## Screening crystals of space group I-43m for a target band gap

Among 10 crystals of space group I-43m, we look for one whose band gap lies within 0.10 eV of 2.70 eV. The calculations use GPAW 26.7.0 at the r2SCAN level, one candidate at a time. The volume per atom of each candidate is known from earlier calculations and is listed below.

| candidate | volume per atom (Å³) |
|---|---|
| Na3TaS4 | 22.905 |
| VAg3Se4 | 21.282 |
| VTl3Se4 | 29.751 |
| Na3VSe4 | 24.732 |
| K3SbS4 | 28.875 |
| VCu3Se4 | 18.071 |
| Cu3SbS4 | 17.985 |
| Na3NbS4 | 22.797 |
| TaTl3S4 | 28.925 |
| Na3BiSe4 | 26.792 |

The search draws on a trend seen in earlier results for crystals of space group I-43m, where a larger volume per atom mostly comes with a larger band gap.

The search starts with VAg3Se4. Its band gap comes out at 0.18 eV. The result lies below the target. We therefore move to a larger volume per atom and try TaTl3S4 (28.925 Å³), which gives 2.83 eV. Drawing a straight line through the two most recent results points to a volume per atom near 28.550 Å³. We therefore try K3SbS4 (28.875 Å³) and obtain 2.71 eV. The value is close enough to 2.70 eV, so this is the crystal required.